## ZnIn2Te4 (I-4): finding the biaxial strain in the (001) plane for a given in-plane stress

The in-plane stress of ZnIn2Te4 (I-4) is to be brought to 0.40 GPa, within 0.05 GPa, by choosing the biaxial strain in the (001) plane. Each run is a PBE calculation in VASP. Only -1.6, -0.8, +0.8 and +1.6 % may be used as settings for the runs.

We start at -1.6 % and obtain -0.67 GPa.

The value so far is too low. Since more stretching needs more tensile stress, the next setting to try is -0.8 %, which gives -0.32 GPa.

A straight line through the two latest results meets the target near +0.85 %, so the next run is at +0.8 %: 0.30 GPa.

Not far enough yet. Going on to +1.6 % gives 0.57 GPa.

Between the neighbouring settings +0.8 % and +1.6 % the result passes 0.40 GPa, but neither comes within the tolerance. The best available is +0.8 %, giving 0.30 GPa. Drawing a straight line between the two results, the target would be reached at about +1.10 %.

For reference, all of the runs are set out below in the order in which they were made.

| strain (%) | in-plane stress (GPa) |
|---|---|
| -1.6 | -0.67 |
| -0.8 | -0.32 |
| 0.8 | 0.30 |
| 1.6 | 0.57 |